I search for the strain along [010] under uniaxial stress at which the minimum direct gap of Al3Ga3As2P4 (Pmm2) comes to 1.853 eV, accepting a deviation of 0.007 eV. Each run is an r2SCAN calculation in GPAW 26.7.0. The geometries come from a prior relaxation with PBE. The settings available to me are -1, 0, +1 and +2 %, and nothing in between.

A first run at 0 % yields 1.838 eV. The value is below the target. To learn which direction raises it, I run a second point at +1 % and get 1.712 eV. The last step went the wrong way, so I try −1 % on the other side. It gives 1.855 eV. That is close enough to the target of 1.853 eV, and I stop. If I interpolate between the runs, the value 1.853 eV falls at about −0.88 %.